### Searching crystals of space group P6/mmm for a target density

Which of 11 crystals of space group P6/mmm has a density of 12.26 g/cm³, within 0.40 g/cm³? The density is calculated with PBE in VASP 6.6.1 for one candidate at a time. The following table gives the known mean atomic mass of each candidate.

| candidate | mean atomic mass (u) |
|---|---|
| CaI | 83.49 |
| SiGeB | 37.17 |
| AuPbCl3 | 102.10 |
| Bi4Te | 192.70 |
| Sr3Ti2O3 | 50.82 |
| MgIr2H2 | 82.15 |
| Mg3NbO2 | 32.97 |
| TiSn2 | 95.10 |
| Sc2Si3Se | 42.19 |
| TmOsH | 120.06 |
| CuRe2 | 145.32 |

Since earlier results for crystals of space group P6/mmm show a higher mean atomic mass mostly going with a higher density, the candidates are chosen accordingly. The first candidate is TiSn2, and its density comes out as 7.05 g/cm³. Too low a result calls for a higher mean atomic mass, and CuRe2, with 145.32 u, gives 16.38 g/cm³. By a linear estimate from the last two results, the target corresponds to a mean atomic mass of about 123.14 u. The closest remaining candidate, TmOsH at 120.06 u, gives 12.19 g/cm³. Since this is within the tolerance of the target value, this crystal is the one that was looked for, found after three runs.